Finding the strain along [100] under uniaxial stress that gives TaMoAs3 (C2/m) a chosen volume per atom

At which strain along [100] under uniaxial stress does the volume per atom of TaMoAs3 (C2/m) come to 18.29 Å³, within 0.01 Å³? The following runs with PBE in VASP settle this. The workflow can run calculations only at -1, -0.5, 0, +0.5 and +1 %.

The search begins with a run at 0 %, which gives 18.32 Å³.

The next run uses -0.5 %. It was chosen because the value so far is too high and because stretching a crystal usually gives it more volume. The result is 18.29 Å³. That is close enough to 18.29 Å³ to fall within the tolerance, and the search stops after two runs.